Among 12 point defects in crystals that contain niobium, one with a substitution energy of −0.69 eV (tolerance 0.10 eV) is sought. Each candidate is calculated separately, PBEsol in the unnamed plane-wave code.

From earlier calculations, the change in volume per atom of each candidate is known:

```
candidate  crystal structure                      defect  change in volume (%)
NbS                NiAs type  Te-doped, cell of 36 atoms                  2.45
NbAlCo2              Heusler  Ga-doped, cell of 32 atoms                 −0.06
TaNbAl6                 C2/m  In-doped, cell of 48 atoms                  0.92
TaNb2C3                 P2/m  Ti-doped, cell of 24 atoms                 −0.71
Nb3In                  Pm-3n  Hf-doped, cell of 32 atoms                  0.68
KNbO3                    R3m  Ta-doped, cell of 45 atoms                 −0.19
TiNbAl6                 C2/m  Ge-doped, cell of 24 atoms                 −0.43
Ta2NbC3                P-3m1  Sn-doped, cell of 24 atoms                  1.49
Nb3Mo13                Pm-3m  Re-doped, cell of 32 atoms                 −0.19
NbSi2                 P6_422   W-doped, cell of 27 atoms                 −0.90
TaNb3Se8                P2/m  Sb-doped, cell of 24 atoms                  3.67
Nb2W2CN3                  Pm  Mo-doped, cell of 24 atoms                 −0.08
```

Earlier results for point defects in crystals that contain niobium show that those with a larger change in volume per atom mostly have a higher substitution energy. This guides the choice of the next candidate.

Re-doped Nb3Mo13 is calculated first and gives −0.03 eV.

Too high, so a crystal with a smaller change in volume per atom is next: Ti-doped TaNb2C3 (change in volume per atom −0.71 %). It gives −0.70 eV.

This crystal meets the target within the tolerance. The search stops here.